Among 14 crystals of three elements, one with a transverse speed of sound of 2.1 km/s, within 0.1 km/s, was sought. Candidates were calculated one after another with PBEsol in VASP.

For reference, the candidates' mean nearest-neighbour distances from earlier calculations were as follows.

| candidate | structure | mean nearest-neighbour distance (Å) |
|---|---|---|
| HfWO4 | Cmmm | 2.0244 |
| Zr2BC | P4/mmm | 2.3778 |
| Y2AsP | P4/mmm | 2.8388 |
| LaTlHg2 | Heusler | 3.2159 |
| TiNb3H8 | Pm-3m | 1.9173 |
| LiInPt2 | P4/mmm | 2.7545 |
| LuZrN2 | R-3m | 2.2949 |
| Zr2AlRu3 | P-3m1 | 2.6616 |
| LuY2B6 | R-3m | 2.1247 |
| ZrNi2Sn | Heusler | 2.6972 |
| Al3Cu2Ru | P4/mmm | 2.5553 |
| CsInS2 | R-3m | 2.8494 |
| KGaS2 | I-42d | 2.4890 |
| Ti2PdSi2 | P4/mbm | 2.4408 |

The choice of candidates followed a trend seen in earlier results for crystals of three elements: where the mean nearest-neighbour distance was larger, the transverse speed of sound was mostly lower. The first calculation, for Ti2PdSi2, returned 4.2 km/s. Since the value exceeded the target, LaTlHg2 was chosen for its larger mean nearest-neighbour distance of 3.2159 Å. Its result was 1.1 km/s. The last two results, joined by a straight line, pointed to a mean nearest-neighbour distance of about 2.9659 Å. Among the remaining crystals, CsInS2 was closest at 2.8494 Å, giving 2.1 km/s. The match was found here, after three runs.